# The biaxial strain in the (001) plane at which ZnSiAs2 (I-42d) reaches the wanted minimum direct gap

Our aim was to tune the biaxial strain in the (001) plane until the minimum direct gap of ZnSiAs2 (I-42d) came within 0.009 eV of 2.569 eV. All runs were done in GPAW 26.7.0 with PBE0@PBE. All crystal structures come from an earlier relaxation with PBEsol. The calculations could be done at -3, -2, -1 and 0 % only.

The run at 0 % comes out at 2.398 eV. The value from the first run, at the extreme setting, was too low. With only one direction left to go, we moved on to -1 %. This run gave 2.528 eV.

The direction was right but the step too short. At -3 %, further along, the result is 2.575 eV. That lies within the tolerance of the target, so no more runs are needed. Between the runs we made, exactly 2.569 eV should be reached near -2.74 %.